Which biaxial strain in the (0001) plane gives AlGaSbAs (R3m) the volume per atom I wanted

I searched for the biaxial strain in the (0001) plane at which the volume per atom of AlGaSbAs (R3m) comes to 26.03 Å³, with a tolerance of 0.08 Å³, running PBE in CP2K 2026.2. The only settings I can do runs at are -2, -1, 0, +1 and +2 %.

I started at 0 % and got 26.91 Å³.

At this point the value is too high. Since stretching a crystal usually gives it more volume, I moved to -1 %, which gave 26.49 Å³.

A linear estimate from the last two runs gives roughly -2.1 %, so the next run was at -2 %, the closest I can do, with 26.08 Å³.

This is close enough to 26.03 Å³, so no further runs were needed.

To sum up, here is each run in the sequence I carried them out:

| strain (%) | volume per atom (Å³) |
|---|---|
| 0 | 26.91 |
| -1 | 26.49 |
| -2 | 26.08 |